Solving for biaxial strain in the (001) plane: the volume per atom of Al6CuPt2 (I4/mmm)

For Al6CuPt2 (I4/mmm), we search for the biaxial strain in the (001) plane at which the volume per atom equals 16.92 Å³ within 0.02 Å³. All runs use r2SCAN+SOC in the unnamed code. The set of possible settings consists of -0.75, 0, +0.75 and +1.5 % and nothing in between.

A first run at 0 % returns 16.66 Å³.

The current result is too low. We use the fact that stretching a crystal usually gives it more volume and choose +0.75 % as the next setting. This run gives 16.78 Å³.

A linear estimate puts the target at about +1.62 %. The closest available setting is +1.5 %, which yields 16.91 Å³.

The run at +1.5 % gives 16.91 Å³ and meets the target.